At which biaxial strain in the (001) plane does the strain normal to the plane of Ta3NbO10 (Cm) come to 1.008 %, within 0.100 %? We answer this with PET-OMat-S+D3(BJ) calculations in UPET 0.3.1. Runs are available at -1.6, -0.8, +0.8 and +1.6 % and at no other setting.

We start at -0.8 % and obtain 0.566 %.

It is known that a crystal that is stretched in a plane usually gets thinner across it. As the present result is too low, the search continues with -1.6 % and finds 1.036 %. With this the search reaches 1.008 % within the tolerance and stops.